### Selection by mean nearest-neighbour distance from crystals of space group P-6m2

The task in this entry is to find, among 9 crystals of space group P-6m2, one whose mean nearest-neighbour distance is 2.632 Å within 0.020 Å. Each candidate is calculated separately with PBEsol in VASP.

The mean atomic mass of each candidate is already known and is listed below.

| candidate | mean atomic mass (u) |
|---|---|
| TiCo4Ge | 59 |
| TbSnAs | 118 |
| Al3Ru | 46 |
| ZrNb4C2N3 | 53 |
| LiIn3Fe6Sb3 | 81 |
| Co3Ni | 59 |
| ZrW9 | 175 |
| Sc2PdSO3 | 39 |
| Ag3Ru7 | 103 |

Among crystals of space group P-6m2, a higher mean atomic mass has mostly gone with a larger mean nearest-neighbour distance in earlier results. I let this guide which candidate to try.

The first candidate is ZrW9, and its mean nearest-neighbour distance comes out as 2.764 Å. That is too high, so I turn to a crystal with a lower mean atomic mass: TbSnAs, whose mean atomic mass is 118 u. It gives 2.934 Å. With TbSnAs the value moved the wrong way, which shows that mean atomic mass is not the only factor. I carry on. To bring the value down I take Co3Ni, whose mean atomic mass of 59 u is lower. It yields 2.434 Å. A linear estimate from the last two results places the target near a mean atomic mass of 82 u. The closest remaining candidate is LiIn3Fe6Sb3 (81 u). It gives 2.636 Å. The search is complete after four runs, since this is the crystal sought.